For NaAsF6 (R-3), the minimum optical phonon frequency should be 79.81 cm⁻¹, within 0.70 cm⁻¹. Which biaxial strain in the (0001) plane gives this? PBEsol calculations in VASP are used to find out. The available settings are -3.6, -2.4, -1.2 and 0 %, and no others.

Start at 0 %. The result is 70.26 cm⁻¹. Run one used an end setting and came out too low. That leaves settings on one side only. Next is -1.2 %, which gives 74.28 cm⁻¹. A straight line through the last two runs reaches the target at about -2.9 %. The nearest available setting is -2.4 %. It gives 79.66 cm⁻¹. This meets the target 79.81 cm⁻¹. No further runs are needed.